**Finding a specified band gap among crystals of space group Cm**

We look for a crystal among 14 crystals of space group Cm whose band gap is 2.86 eV, to within 0.20 eV. Each candidate is calculated separately with HSE06, using VASP 6.6.1.

For each candidate, the formation energy is known from previous calculations, as listed here.

| candidate | formation energy (eV/atom) |
|---|---|
| Al2GaCd3As3Se3 | -0.6399 |
| Na4TiZn2SnSe6S2 | -0.9788 |
| MgHgS2 | -0.8772 |
| MgVSbO6 | -2.0647 |
| LaY2Sc3O9 | -3.6290 |
| MgNbVO6 | -2.6780 |
| ZnGaAgSe3 | -0.6580 |
| MgZn2Al3Sb3Te3 | -0.4968 |
| GaAgHg2SeS3 | -0.4217 |
| ThZrTiO6 | -3.6316 |
| Ag2HgSiTeSe3 | -0.3195 |
| Au2HgSiTe3S | -0.1550 |
| AlBiO3 | -2.1410 |
| Cu2HgSnSe3S | -0.3921 |

For crystals of space group Cm, earlier results indicate that the band gap is mostly smaller when the formation energy is higher. The next candidate is chosen with this in mind.

For Ag2HgSiTeSe3, the first candidate, the band gap is 0.80 eV.

The value falls short of the target. A candidate with a lower formation energy is MgVSbO6 (-2.0647 eV/atom), and its result is 3.53 eV.

The value exceeds the target. A candidate with a higher formation energy is Na4TiZn2SnSe6S2 (-0.9788 eV/atom), and its result is 1.63 eV.

Here the search is closed with a negative result. The wanted crystal, aimed at 2.86 eV, should have a formation energy from -2.0647 eV/atom to -0.9788 eV/atom, judging by the guiding rule and the data at hand. No untried candidate has a formation energy there. Of all three runs, the one closest to the goal gave 3.53 eV for MgVSbO6.